The question for ZrCo2Si6 (P-3m1) is at which biaxial strain in the (11-20) plane its in-plane stress reaches −2.667 GPa, within 0.500 GPa. We answer it with PBEsol calculations in SIESTA 5.4.2. The setup allows runs at -2, -1, +1 and +2 % only, and nothing in between.

A first run at +1 % yields 2.620 GPa. Our current value was too high. Physics helps here: more stretching needs more tensile stress. That fixes the side of the next setting, −2 %, and the run there gave −5.812 GPa. A straight line through the last two runs reaches the target at about −0.9 %. The nearest setting available is −1 %, and it gives −2.797 GPa. That meets the target of −2.667 GPa within the tolerance, which ends the search after three runs.